For MoO3 (single layer), the aim is a minimum direct gap of 4.36 eV, within 0.03 eV. The question is what biaxial strain in its plane gets there, and HSE06@PBE calculations in GPAW 26.7.0 answer it. Structural relaxation was done beforehand, with PBEsol. Runs are possible at 0, +0.75, +1.5 and +2.25 %, and at no other settings.

A first calculation is made at 0 %. It returns 4.16 eV.

With the first run at a limit of the range and its value too low, the remaining candidates all lie on one side. Trying +0.75 % next gives 4.29 eV.

A straight line through the last two runs reaches the target at about +1.15 %. The nearest available setting is +1.5 %, which gives 4.42 eV.

Here the search comes up empty. Results for the neighbouring settings +0.75 % and +1.5 % enclose the target of 4.36 eV, but both miss the tolerance. Closest is +1.5 %, at 4.42 eV, and a straight line between the two results meets the target near +1.15 %.